At what pressure does Ta3Nb4N7 (C2/m) reach a density of 11.58 g/cm³, to within 0.02 g/cm³? To find out, we run PET-OMAD-S calculations in UPET 0.3.1 at several settings. The settings available for a run are 0, 1.5, 3 and 6 GPa, and nothing in between.

At 0 GPa, the first calculation comes out at 11.43 g/cm³. The current result is too low. It is known that pressure raises the density, so the search continues with 1.5 GPa. This gives 11.48 g/cm³.

We are getting closer but are not there yet, so we continue to 6 GPa and obtain 11.65 g/cm³. A straight line through the last two runs reaches the target at about 4.1 GPa. The nearest available setting is 3 GPa, which gives 11.54 g/cm³. The closest result is 11.54 g/cm³, from 3 GPa, but it is still outside the tolerance. The target 11.58 g/cm³ lies between the results for the neighbouring settings 3 GPa and 6 GPa, and a linear estimate places it at about 4.1 GPa.